**The mean nearest-neighbour distance of Ti8Si7Ge (Pmmm) as a function of strain along [100] under uniaxial stress**

For Ti8Si7Ge (Pmmm), we search for the strain along [100] under uniaxial stress that gives a mean nearest-neighbour distance of 2.6244 Å within 0.0010 Å. The runs use r2SCAN in the unnamed plane-wave code. Calculations are available only at -2.4, -1.6, -0.8 and 0 %.

The search begins at −2.4 %, with a result of 2.6095 Å. The value so far is too low. Since stretching a crystal usually moves its atoms apart, the next run uses −1.6 %. It gives 2.6167 Å.

A straight line through the last two runs reaches the target at about −0.74 %. The nearest available setting is −0.8 %. It gives 2.6249 Å. It matches the target of 2.6244 Å within the tolerance. No further runs are needed.